The aim is to find which of 9 crystals of space group I-42d has a minimum direct gap of 1.560 eV, within 0.100 eV. The minimum direct gap is calculated with r2SCAN+D3(BJ)-ATM in the unnamed plane-wave code, one candidate at a time. The table lists the known mean atomic mass of every candidate.

<table>
<tr><th>candidate</th><th>mean atomic mass (u)</th></tr>
<tr><td>GaCuSe2</td><td>72.80</td></tr>
<tr><td>SiS2</td><td>30.74</td></tr>
<tr><td>AlCuTe2</td><td>86.43</td></tr>
<tr><td>MgSiAs2</td><td>50.56</td></tr>
<tr><td>MgCdTe2</td><td>97.98</td></tr>
<tr><td>InAgSe2</td><td>95.16</td></tr>
<tr><td>GeO2</td><td>34.88</td></tr>
<tr><td>AlCuSe2</td><td>62.12</td></tr>
<tr><td>MgGeN2</td><td>31.24</td></tr>
</table>

For crystals of space group I-42d, earlier results show that a higher mean atomic mass mostly goes with a smaller minimum direct gap, and the choice of candidates follows this.

1. The first candidate is GaCuSe2, with a minimum direct gap of 0.622 eV.
2. To raise the result, MgSiAs2 is chosen for its lower mean atomic mass of 50.56 u. It gives 1.492 eV.

The target of 1.560 eV is met by MgSiAs2, at 1.492 eV, after two runs.